I wanted to find the pressure at which MgCu2O4 (I4_1/a) has a density of 5.169 g/cm³, give or take 0.010 g/cm³, and used PBE in VASP to get there. Runs are only possible at 0, 1.5, 3 and 6 GPa, so I'll stick to those.

I started at 0 GPa and got 5.109 g/cm³. At this point the value is too low. Since pressure raises the density, I moved to 3 GPa, which gave 5.228 g/cm³. A straight line through the last two runs reaches the target at about 1.5 GPa. The nearest setting I can use is 1.5 GPa, which gives 5.170 g/cm³. Since this is within the tolerance, I ended the search here.